Goal: find the share of Si replaced by B at which CdSiP2 (I-42d) has a maximum gap near the Fermi level of 1.551 eV, give or take 0.010 eV. Method: r2SCAN+rVV10+SOC in the unnamed plane-wave code. The crystal structures were relaxed with r2SCAN beforehand. The runs are limited to the following settings: 0, 6.25, 10 and 25 %.

Run 1 at 10 % comes out at 1.460 eV. The value is below the target, but one run says nothing about the slope. A second run at 25 % gives 1.356 eV.

Wrong direction. Going to the other side, at 6.25 %, gives 1.496 eV. Right direction, not far enough yet. Going on to 0 % gives 1.558 eV. That is within the tolerance, so the search stops here.

The table below lists every run so far, oldest first.

| share replaced (%) | max. gap near the Fermi level (eV) |
|---|---|
| 10 | 1.460 |
| 25 | 1.356 |
| 6.25 | 1.496 |
| 0 | 1.558 |